We had 13 crystals of space group Immm that contain silicon and wanted one with a bulk modulus of 213.8 GPa, give or take 4.0 GPa. Each candidate took its own PBEsol calculation in the unnamed plane-wave code, one after the other. From earlier calculations we already had the mean nearest-neighbour distance of each candidate, listed below.

\begin{tabular}{lr}
\hline
candidate & mean nearest-neighbour distance (Å) \\
\hline
Si3GeSn4O16 & 1.8505 \\
NbWSi2 & 2.5445 \\
CoWMo2Si8 & 2.5331 \\
CoNi4Si10 & 2.3047 \\
SiGe3Sn4O16 & 1.8961 \\
Mn3Fe6Si2Ge & 2.3816 \\
SiGeSn6O16 & 1.9403 \\
Sc2AlSi2 & 2.5633 \\
TiNbSi2 & 2.5663 \\
HfSi2 & 2.6762 \\
Nb2CuSi2 & 2.4442 \\
Hf2AlSi2 & 2.5457 \\
Si3SnO8 & 1.8019 \\
\hline
\end{tabular}

Earlier results for crystals of space group Immm that contain silicon showed that those with a larger mean nearest-neighbour distance mostly had a lower bulk modulus. We used that to guide the choice. We picked Hf2AlSi2 to start with, and it came out at 146.9 GPa. Since the result was below the target, we moved to a smaller mean nearest-neighbour distance and took SiGe3Sn4O16 (1.8961 Å), which gave 217.7 GPa. That matched the target of 213.8 GPa, and the search ended after two runs.